So here's the problem: of 11 crystals that contain nitrogen, which one has a minimum direct gap of 1.4 eV, to within 0.1 eV? We'll compute the minimum direct gap one candidate at a time, with PBEsol in FLEUR. One thing to keep in mind: the structures were relaxed beforehand with a different method, PBE. The table gives the mean atomic mass for each candidate, which we have already.

\begin{tabular}{lrr}
\hline
candidate & structure & mean atomic mass (u) \\
\hline
Sc2BiN3 & Immm & 56.8 \\
Al2InN3 & P-3m1 & 35.1 \\
AlN & rock salt & 20.5 \\
ScAlN2 & R-3m & 25.0 \\
SiGeN2O & Cm & 28.9 \\
ScGaN2 & R3m & 35.7 \\
Mg2ZnN2 & P-3m1 & 28.4 \\
ScGaN2 & R-3m & 35.7 \\
Y3Sc3InN7 & R3m & 43.9 \\
GaN & wurtzite & 41.9 \\
Zr3Ge3N8 & R-3m & 43.1 \\
\hline
\end{tabular}

For crystals that contain nitrogen, the mean atomic mass and the minimum direct gap have mostly moved in opposite directions in earlier results: a higher mean atomic mass, a smaller minimum direct gap. That tells us where to look next.

So we try ScAlN2 first, and the minimum direct gap is 2.5 eV. Too high. We go to a higher mean atomic mass and take Al2InN3, whose mean atomic mass is 35.1 u. That gives 2.7 eV. Against what the rule of thumb suggests, Al2InN3 takes us further from the target, which shows the mean atomic mass isn't the whole story. We're over the target, so the next candidate should have a higher mean atomic mass. Y3Sc3InN7 has 43.9 u, and it comes out at 0.9 eV. A straight line through the last two results puts the target at a mean atomic mass of about 41.5 u. Of the crystals left, GaN comes nearest with 41.9 u, and it gives 1.7 eV. Since that's too high, we look for a higher mean atomic mass. For Zr3Ge3N8 the mean atomic mass is 43.1 u, and the result is 1.4 eV. This result falls within the tolerance, which makes this crystal the one being looked for.